# Matching a target in-plane stress in Fe2PO5 (I4_1/amd) by varying the biaxial strain in the (001) plane

This search looks for the biaxial strain in the (001) plane that brings the in-plane stress of Fe2PO5 (I4_1/amd) to 5.63 GPa, with a tolerance of 0.60 GPa, using PBEsol calculations run in VASP. The available settings for this search are -2, -1, +1 and +2 %, so the answer has to be taken from these alone.

The first run, at −2 %, gives −6.40 GPa. With the value too low, the choice of the next setting follows from the fact that more stretching needs more tensile stress. Accordingly, +1 % is tried next, and it yields 2.94 GPa.

A straight line through the last two runs reaches the target at about +1.9 %. The nearest available setting is +2 %, which gives 5.69 GPa. This is within the tolerance of the target, so the search ends here.

The complete set of runs, in order of execution, is given in the table that follows.

```
strain (%),in-plane stress (GPa)
-2,-6.40
1,2.94
2,5.69
```